Calculations with r2SCAN in the unnamed plane-wave code, performed for one candidate at a time, were used to find which of 10 films that contain tin has an ionisation energy of 4.411 eV, within 0.070 eV.

Below, the candidates are listed together with their mean nearest-neighbour distance, taken from earlier calculations.

\begin{tabular}{lrrr}
\hline
candidate & crystal structure & film & mean nearest-neighbour distance (Å) \\
\hline
GeSnO4(001) & P2\_1/c & 5.1 Å & 1.8537 \\
Ba2Sn3O8(110) & C2/m & 11.4 Å & 2.1174 \\
Mg2SnS3(010) & Immm & 13.7 Å & 2.6246 \\
GeSnSeS(11-20) & R3m & 6.0 Å & 2.4481 \\
Zn2GeSnAs4(100) & I-4 & 5.7 Å & 2.4319 \\
Cd2SiSnP4(100) & I-4 & 5.8 Å & 2.3614 \\
BeAg2SnSe4(100) & I-4 & 8.8 Å & 2.3567 \\
Ba2SnPbO6(100) & – & 9 Å, O at the surface & 2.1535 \\
BeCdSn2P4(100) & I-4 & 5.7 Å & 2.2931 \\
Ba6Sn3Pb3Se4O14(100) & – & 9 Å, Se at the surface & 2.2543 \\
\hline
\end{tabular}

The choice of the next candidate was based on earlier results for films that contain tin, in which a larger mean nearest-neighbour distance mostly accompanies a lower ionisation energy. We began with BeCdSn2P4(100), whose ionisation energy comes out as 4.787 eV. With the value above the target, we turned to Cd2SiSnP4(100), whose mean nearest-neighbour distance is larger at 2.3614 Å, giving 4.954 eV. Moving away from the target, the result of Cd2SiSnP4(100) shows that the mean nearest-neighbour distance is not the only relevant factor. We continued with further candidates. Being too high, the value calls for a larger mean nearest-neighbour distance. For Zn2GeSnAs4(100), with 2.4319 Å, the result is 5.109 eV. For Zn2GeSnAs4(100), the value departs from the target despite the rule of thumb, showing that the mean nearest-neighbour distance is not all that matters. We proceeded with the search. Next, Mg2SnS3(010) was chosen for its larger mean nearest-neighbour distance of 2.6246 Å, since the previous value was too high. It yields 4.403 eV. The search among crystals stopped here, with the sought crystal identified after four runs.